We searched 9 crystals of space group P-31m for a Debye temperature of 684.38 K (within 20.00 K). The Debye temperature of each candidate was computed in turn with PET-MAD-S 1.6 in UPET 0.3.1.

Below, the candidates are listed together with their known mean atomic mass.

| candidate | mean atomic mass (u) |
|---|---|
| Zr10AlGaSi6 | 65.4 |
| Zr10AlGaPb6 | 125.1 |
| Nb2PbO6 | 54.3 |
| Zr10AlGaSb6 | 96.6 |
| NbMoN2 | 54.2 |
| Ta2C | 124.6 |
| Nb5MoN6 | 53.7 |
| Ta2N | 125.3 |
| Zr10ZnCdPb6 | 129.6 |

Earlier work on crystals of space group P-31m shows that their mean atomic mass and Debye temperature mostly move in opposite directions: a higher mean atomic mass tends to mean a lower Debye temperature. This informs our choice. For Nb5MoN6, the first candidate, we obtain 746.37 K. The result exceeds the target, which points to a higher mean atomic mass. We therefore take Zr10AlGaSi6 (65.4 u) and obtain 448.35 K. Following a straight line through the previous two results, the target lies at a mean atomic mass of about 56.1 u. We therefore take Nb2PbO6, whose mean atomic mass of 54.3 u is closest among the rest, and obtain 353.05 K. The rule of thumb fails for Nb2PbO6, whose result moved away from the target. The mean atomic mass is clearly not all that counts, but we keep going. To bring the result up, we pick a crystal with a lower mean atomic mass, namely NbMoN2 (54.2 u), and obtain 694.98 K. That result lies within the tolerance, which makes this crystal the one sought. The search took four runs in total.